**LiAg (R-3m): mean nearest-neighbour distance against thickness of a film with (10-10) faces**

This search varies the thickness of a film with (10-10) faces for LiAg (R-3m). The target is a mean nearest-neighbour distance of 2.715 Å, give or take 0.004 Å. The calculations use PBE in VASP. Runs are possible only at 4.2, 5.1, 5.9 and 6.8 Å.

A run at 4.2 Å comes first. It gives 2.750 Å. The first run sat at the edge of the available settings. Its value came out too high. All remaining candidates lie on one side, and 5.1 Å is next. It yields 2.716 Å. This is within the tolerance of the target, 2.715 Å. The search ends here, after two runs.